This section seeks the thickness of a film with (10-10) faces that brings the ionisation energy of Ca2PbF6 (P-3m1) to 6.73 eV within 0.04 eV, using a series of PBE calculations in Quantum ESPRESSO. The set of settings at which calculations were possible is limited to 3.5, 7, 10.4 and 13.9 Å.

A first run is made at 7 Å, giving 6.98 eV.

The value lies above the target. To establish the direction in which to proceed, a second run is made at 3.5 Å, with the result 7.58 eV.

As the last step led away from the target, the next setting, 10.4 Å, is chosen on the other side. It gives 6.82 eV.

Although the previous step brought the value closer to the target, it did not go far enough. The next run is made further on, at 13.9 Å, and yields 6.73 eV.

With this result inside the tolerance, the search is complete after four runs.